Which strain along [001] under uniaxial stress yields the wanted minimum direct gap for B3AsO6 (C2)

The minimum direct gap of B3AsO6 (C2) should come to 4.835 eV, within 0.010 eV. The strain along [001] under uniaxial stress that achieves this is sought with PBEsol in GPAW 26.7.0. The available settings are 0, +1, +2 and +3 %, and nothing in between can be run.

Starting at 0 % yields 4.945 eV. Already at an end of the range, the first run gave a value that is too high. That leaves settings on one side only. Next is +2 %, which gives 4.830 eV. Here the search ends, since the result is within the tolerance. Between the runs, exactly 4.835 eV would fall near +1.91 %.